Search among crystals of three elements for a target volume per atom

Objective: a volume per atom of 14.6 Å³ ± 0.1 Å³ among 11 crystals of three elements. Method: PBE in CP2K 2026.2, one candidate per run.

The mean atomic mass is already known for all candidates and is listed as follows.

```
candidate,structure,mean atomic mass (u)
AlGa5N6,R3,38.30
Sc3InN4,Pmmm,38.21
Al5Co2Cu,Pm,39.54
CoRu5Mo2,Amm2,94.52
CdHgS2,R3m,94.28
NaLi2F3,Immm,15.64
CoNi2Si6,Immm,38.31
HfTiN2,P-3m1,63.59
WSiC2,P6_3mc,58.99
NbWSi4,P4/mmm,64.85
Pd5PtSi3,Amm2,90.16
```

Earlier results for crystals of three elements show that those with a higher mean atomic mass mostly have a larger volume per atom. This guides the choice of candidates.

The search begins with AlGa5N6, for which the result is 11.7 Å³. The result is too low. WSiC2, with a higher mean atomic mass (58.99 u), follows and gives 11.7 Å³. The value falls short of the target. Next is NbWSi4, which has a higher mean atomic mass (64.85 u). Result: 14.2 Å³. This is too low, so a crystal with a higher mean atomic mass is next: Pd5PtSi3, with 90.16 u. It gives 14.6 Å³. The search ends here with this crystal. Total: four runs.